Question: which of 13 crystals of space group C2/m reaches a mean nearest-neighbour distance of 2.615 Å, within 0.030 Å? I answer it one calculation at a time, with PBEsol in the unnamed code.

Known mean atomic mass for all candidates:

```
candidate   mean atomic mass (u)
TaCd2N3                    74.63
FeH4Cl2O2                  18.09
NiCuAu2Sn4                123.88
PdPt4                     177.35
Ni2AsP                     55.82
YAlN2                      35.98
Co3Pd2Si10                 44.70
LuGaO3                     58.54
Al2Ga2GeO8                 30.31
BaW2Se6                   108.76
TiNbCN                     41.70
ZrHfCu                    111.09
Co4Pd                      68.43
```

Previous results for crystals of space group C2/m link mean atomic mass and mean nearest-neighbour distance. Those with a higher mean atomic mass mostly have a larger mean nearest-neighbour distance, and I choose on that basis. Starting with PdPt4: 2.744 Å. Too high. Moving to a lower mean atomic mass, the next choice is NiCuAu2Sn4 (123.88 u), which yields 2.610 Å. That is the crystal sought. I needed two runs to find it.